For 9 sheets that contain phosphorus, the energy above the bulk is calculated successively with PBE+D3(BJ) in VASP until one is found with a value of 1.0 J/m², within 0.1 J/m². Previous calculations have established the layer spacing of each candidate, and these values are summarized in the table.

| candidate | form | layer spacing (Å) |
|---|---|---|
| Hg2PI | 2 layers | 7.690 |
| TaPbPCl | 3 layers | 9.516 |
| WPBr | 5 layers | 6.162 |
| SbP | 2 layers | 5.276 |
| ZrPI | 2 layers | 6.318 |
| ScAgP2S6 | 2 layers | 6.336 |
| ZrPCl | 2 layers | 5.971 |
| ScNbPS2 | 3 layers | 8.768 |
| SbP2 | 2 layers | 3.748 |

Among sheets that contain phosphorus, previous calculations indicate that a larger layer spacing generally accompanies a lower energy above the bulk. The search is directed accordingly.

The first candidate is ZrPI, and its energy above the bulk comes out at 0.6 J/m². The value lies below the target. The next candidate is therefore SbP2, with a smaller layer spacing of 3.748 Å, and its calculation yields 0.9 J/m². Accordingly, this is the crystal sought, and no further candidates need to be examined.